## Finding the pressure that gives CuBSe2 (I-42d) a target mean nearest-neighbour distance

At which pressure does the mean nearest-neighbour distance of CuBSe2 (I-42d) come to 2.1435 Å, within 0.0040 Å? Calculations with PBEsol in GPAW answer the question. For this question, the data set offers runs at 0, 3, 6 and 12 GPa and nowhere else.

The search begins at 0 GPa, which gives 2.1515 Å. The current value is too high, and pressure usually brings the atoms closer together. The search therefore continues with 6 GPa, where it finds 2.1148 Å. Runs at 0 GPa and 6 GPa lie on either side of the target. The next run, at 3 GPa between them, returns 2.1320 Å. Between 0 GPa and 3 GPa the result passes the target of 2.1435 Å, but both values stay outside the tolerance and no further setting is available. The best result is 2.1515 Å, at 0 GPa. A straight line through the two results reaches the target at about 1.2 GPa.